# A computational search of crystals of four elements for a specified band gap

Which of 12 crystals of four elements has a band gap of 3.584 eV, within 0.100 eV? We calculate the band gap one candidate at a time with LDA in CP2K. Before the calculations, each crystal structure was relaxed with PBEsol.

The following table gives the known mean atomic mass of every candidate.

\begin{tabular}{lr}
\hline
candidate & mean atomic mass (u) \\
\hline
Sc2Al3InN6 (P31m) & 30.8 \\
YSc2Al3N6 (Cm) & 28.7 \\
In7As2P3N2 (Cm) & 76.8 \\
YAlGa2N4 (Pm) & 38.9 \\
Ti2MnSnO6 (R3) & 36.5 \\
ScAl2InO6 (P2\_1/c) & 31.0 \\
Ni3Sb2PBr (C2) & 75.8 \\
Zn5Cd5Te8S2 (Cm) & 98.7 \\
In2Fe2SeC (P4mm) & 72.1 \\
AlGa2SbN4 (P-42m) & 43.0 \\
Al4SiSnO10 (Amm2) & 25.9 \\
YSc5GaN7 (Cm) & 34.4 \\
\hline
\end{tabular}

For crystals of four elements, a smaller band gap has mostly been found together with a higher mean atomic mass, and the selection relies on this. The search begins with YAlGa2N4. Its calculated band gap is 1.641 eV. To raise the result, the search moves to a lower mean atomic mass with Al4SiSnO10 (25.9 u), which gives 3.570 eV. No further candidates need to be examined, since this crystal meets the tolerance.